To find the biaxial strain in the (001) plane that brings the minimum direct gap of Zn8Te3Se3S2 (Pm) to 0.34 eV (within 0.01 eV), I ran a series of PBE calculations with VASP 6.6.1. For this one, runs can be done at -4.5, -3, -1.5 and 0 % and nowhere in between.

I started at 0 %, which gives 0.49 eV.

Too high on the first try, and that try was already at one end of the range. So the remaining candidates all lie on one side, and the next run uses -3 %, giving 0.33 eV. That meets the target within the tolerance, and the search ends here.